At which biaxial strain in the (10-10) plane does the band gap of MgZn8CdSe10 (P3m1) come to 1.37 eV? The answer is found by calculations with r2SCAN in VASP. A deviation of up to 0.02 eV is accepted. Calculations are restricted to the settings -1.5, 0, +1.5 and +3 %.

The starting setting is 0 %. The calculated value there is 1.54 eV. The result lies above the target. The direction of change is not yet known. The next run, at +1.5 %, gives 1.38 eV. This meets the tolerance. The workflow ends the search.